### Finding the biaxial strain in the (001) plane that gives VWC2 (Pmm2) the wanted density

Problem: at which biaxial strain in the (001) plane does the density of VWC2 (Pmm2) reach 11.152 g/cm³, to within 0.040 g/cm³? We answer this with PBEsol calculations in VASP. Keep in mind that calculations are available only at -4.5, -3, -1.5 and 0 %, so the answer has to be one of these settings.

At 0 %, the first calculation yields 11.067 g/cm³.
So far the result is too low. Recall that stretching a crystal usually lowers its density. Following that, we try -1.5 % next and obtain 11.278 g/cm³.
No setting meets the tolerance. The target of 11.152 g/cm³ lies between the results for -1.5 % and 0 %, which are neighbouring settings, but neither result is close enough. The closer of the two is 0 %, with 11.067 g/cm³. A straight line between the two results reaches 11.152 g/cm³ at about -0.6 %.